The aim is to find, among 9 crystals that contain magnesium, one with a basal-plane phonon-limited electron mobility at 300 K of 395.71 cm²/(V s) to within 10.00 cm²/(V s). Each candidate is calculated in turn with r2SCAN in VASP 6.6.1. For the mobility, the bands were fitted to HSE06 in VASP, and the electron–phonon couplings come from a GGA in Quantum ESPRESSO. Earlier calculations already provide the effective electron mass for every candidate, listed here.

| candidate | electron mass (mₑ) |
|---|---|
| MgZn2SeS2 (I-4m2) | 0.197 |
| MgZn2SeS2 (P3m1) | 0.192 |
| Mg3BN3 (P4/mmm) | 0.298 |
| BaMg2Sb2 (P-3m1) | 0.342 |
| MgTe (wurtzite) | 0.196 |
| MgGaInO4 (R3m) | 0.268 |
| Mg2TeSe (R-3m) | 0.260 |
| MgO (P4_2/mnm) | 0.377 |
| MgSnPbS3 (P3m1) | 0.309 |

Candidates are chosen using a trend seen in earlier results for crystals that contain magnesium. Those with a larger effective electron mass mostly show a lower basal-plane phonon-limited electron mobility at 300 K. The first result, for MgO, is 283.11 cm²/(V s). This is too low, so the next candidate has a smaller effective electron mass: MgSnPbS3, with 0.309 mₑ. It gives 61.17 cm²/(V s). MgSnPbS3 did not follow the expected trend: its result lies further from the target. Other factors besides the effective electron mass matter, and the search continues. Since the value is below the target, we turn to MgZn2SeS2 (P3m1), with a smaller effective electron mass of 0.192 mₑ. It returns 392.36 cm²/(V s). This is within the tolerance, so this crystal is the one sought.